### A crystal of required elastic constant C44, sought among crystals of space group R-3m

The 12 crystals of space group R-3m considered here are calculated one at a time with MACE-MPA-0 in MACE, until one gives an elastic constant C44 of 54 GPa within 5 GPa.

The table below lists the volume per atom for each candidate, taken from earlier calculations.

```
candidate,volume per atom (Å³)
AlIn4N5,12.1
Zn2GaIn3O8,12.6
Zr6NbN7,12.1
Ti3Cd2O8,13.3
Mg6ZnSe7,20.6
Hf2V2WC5,10.6
CoPdPt2Si8,15.5
Zr2FePt3,17.1
Ca8ZnSnO10,14.0
ZrTaNb2N4,11.3
Hf2Ta3N5,11.2
Ni3PtSi8,14.2
```

Within crystals of space group R-3m, earlier work shows that a lower elastic constant C44 is mostly found together with a larger volume per atom, and candidates are chosen accordingly. Starting with Zr6NbN7, one obtains 146 GPa. The result exceeds the target. The next candidate is therefore CoPdPt2Si8, whose volume per atom is larger at 15.5 Å³, and it yields 22 GPa. Drawing a straight line through the two latest results gives a volume per atom of roughly 14.6 Å³. Ni3PtSi8, with 14.2 Å³, is nearest among those remaining and returns 36 GPa. Linear estimation from the last two results points to a volume per atom near 12.5 Å³. Zn2GaIn3O8, whose volume per atom is 12.6 Å³, is the closest left, and it gives 55 GPa. As the value meets the target of 54 GPa within the tolerance, the search ends with this crystal.